### Selecting from point defects in crystals that contain tungsten by maximum gap near the Fermi level

Among 12 point defects in crystals that contain tungsten, we look for a maximum gap near the Fermi level of 0.38 eV, allowing 0.02 eV. Candidates are calculated one after another with rev-vdW-DF2 in Quantum ESPRESSO 7.5. From earlier calculations, the candidates have the following values of distance to the site's neighbours.

```
candidate  crystal structure                                                                defect  mean distance to neighbours (Å)
WMo2Se2S4               P3m1                                            As-doped, cell of 36 atoms                           2.5494
W3MoSe8                P-6m2                                            Sb-doped, cell of 36 atoms                           2.7483
WMoSeS3                  R3m  Br-doped, −1.5% biaxial strain in the (0001) plane, cell of 24 atoms                           2.6545
WMoSe3S                 P3m1                                            Br-doped, cell of 36 atoms                           2.6512
W2TeSe3                 P3m1                                                              16.7% Sb                           2.8023
WMoTe2Se2              P-6m2                                            Nb-doped, cell of 24 atoms                           2.6031
W2Se3S                  P3m1                                                              16.7% As                           2.6217
WTe2                P6_3/mmc                                            Bi-doped, cell of 24 atoms                           2.8773
WMoS4                  P-6m2  Nb-doped, +1.6% biaxial strain in the (0001) plane, cell of 24 atoms                           2.4527
CrWSe4                 P-6m2                                            Te-doped, cell of 24 atoms                           2.7229
WMoSe2S2                P3m1                                            Ta-doped, cell of 24 atoms                           2.5059
WMoTe3Se                P3m1                                            Nb-doped, cell of 24 atoms                           2.6879
```

In earlier results for point defects in crystals that contain tungsten, candidates with a larger distance to the site's neighbours were mostly those with a larger maximum gap near the Fermi level. This informs which one we try next. The first candidate is Br-doped WMoSe3S, with a maximum gap near the Fermi level of 0.46 eV. To bring the value down, the search moves to a smaller distance to the site's neighbours and takes Nb-doped WMoTe2Se2 (2.6031 Å), which gives 0.41 eV. Drawing a straight line through the latest two results gives a distance to the site's neighbours of about 2.5742 Å. We calculate As-doped WMo2Se2S4 (2.5494 Å) and obtain 0.37 eV. That matches the target of 0.38 eV, so this is the crystal sought.